Searching crystals that contain tellurium for a chosen bulk modulus

We look for a crystal among 15 crystals that contain tellurium whose bulk modulus is 49.6 GPa, within 1.0 GPa. The bulk modulus is calculated with PBEsol, using VASP 6.6.1, for one candidate after the other. We start from the mean nearest-neighbour distance of each candidate, which earlier calculations have already provided:

| candidate | structure | mean nearest-neighbour distance (Å) |
|---|---|---|
| Cd5TeSe4 | I-4m2 | 2.6596 |
| Cu2HgSiTe3S | Cm | 2.4032 |
| MgZnHg2Te4 | Pmm2 | 2.7452 |
| Cd3Te2S | P3m1 | 2.6670 |
| TlCuTe2 | I-42d | 2.6342 |
| K3La2YTe6 | C2/m | 3.2034 |
| Mg2CdTe2Se | P3m1 | 2.6866 |
| Zn3Cd2Te2S3 | R3m | 2.4357 |
| NbTeF2 | P4/mmm | 2.1884 |
| ZnBeTeS | R3m | 2.3284 |
| InAuTe | P6_3/mmc | 2.9510 |
| K3NaTe2O6 | P-3 | 2.1473 |
| BaLiTeF | P4/nmm | 2.7047 |
| Zn2TeSe | P3m1 | 2.4916 |
| Hg5TeSe2S2 | Imm2 | 2.6293 |

We can narrow the search with a trend seen in earlier results for crystals that contain tellurium: those with a larger mean nearest-neighbour distance mostly have a lower bulk modulus.

The search starts with Cd3Te2S, which gives 45.7 GPa.

Too low. The next choice is Hg5TeSe2S2, with a smaller mean nearest-neighbour distance of 2.6293 Å, and it yields 52.2 GPa.

Too high. The next choice is Cd5TeSe4, with a larger mean nearest-neighbour distance of 2.6596 Å, and it yields 50.0 GPa.

With a result this close to 49.6 GPa, this crystal is the answer, found after three runs.